For GaAs (zinc blende), we ask which pressure gives a change in volume per atom of -1.29 %, with a tolerance of 0.10 %, and answer it with PBEsol runs in GPAW 26.7.0. Runs can be performed at 0.5, 1, 1.5 and 2 GPa, but not at any intermediate setting.

Starting at 1.5 GPa, we obtain -1.99 %.
That is below the target. A second run, at 2 GPa, gives -2.61 % and shows the direction.
A straight line through the last two runs reaches the target at about 0.94 GPa. The nearest available setting, 1 GPa, gives -1.35 %.
The result falls within the tolerance, and no further runs are needed.